# Searching among crystals of space group P4/mmm for a wanted transverse speed of sound

I tried to identify which of 13 crystals of space group P4/mmm has a transverse speed of sound matching 5.20 km/s within 0.10 km/s. For this I ran PET-OMat-S calculations in UPET, one candidate at a time.

Earlier calculations give the mean nearest-neighbour distance for every candidate. I list them below.

```
candidate  mean nearest-neighbour distance (Å)
Mg3BN3                                   1.766
La2ZnSiO6                                2.008
FeRu                                     2.577
Ta5Mo3                                   2.777
TaVIr2                                   2.687
ZrCrN2                                   2.198
TaCo6Mo                                  2.522
Ca2Mn2N                                  2.394
MoTeO6                                   1.905
Nb3W                                     2.840
ZrTaC2                                   2.285
TiAl2Co4W                                2.539
Li5MgP                                   2.644
```

Among crystals of space group P4/mmm, a larger mean nearest-neighbour distance mostly goes with a lower transverse speed of sound, according to earlier results. This helped me decide which candidate to try.

My first calculation was for TaVIr2, with a result of 2.65 km/s. Because the result was too low, I looked for a smaller mean nearest-neighbour distance and chose MoTeO6 at 1.905 Å. I got 5.27 km/s. This crystal is the one I was looking for, so the search ended there.